Search among crystals of space group R-3m that contain chlorine for a set density

The search covers 8 crystals of space group R-3m that contain chlorine, and ends when a candidate with a density of 4.03 g/cm³, within 0.07 g/cm³, is found. Each PBEsol calculation is done in VASP. The mean atomic mass of each candidate is already known and is listed below.

| candidate | mean atomic mass (u) |
|---|---|
| Li4AsCl | 23.02 |
| Cs2SnBr3Cl3 | 81.18 |
| Cs4NbGaCl12 | 62.20 |
| K4TaInCl12 | 48.75 |
| Ba2AsCl | 96.26 |
| K4TaAlCl12 | 43.87 |
| K4TaGaCl12 | 46.25 |
| Ba10P5Br4Cl | 94.16 |

Earlier results for crystals of space group R-3m that contain chlorine show that those with a higher mean atomic mass mostly have a higher density, which guides the choice of candidate.

The first calculation, for Ba10P5Br4Cl, gives a density of 4.35 g/cm³. Too high, so Cs2SnBr3Cl3 is chosen next for its lower mean atomic mass of 81.18 u. Its result is 4.06 g/cm³. This is the crystal that matches 4.03 g/cm³, so the search finishes here.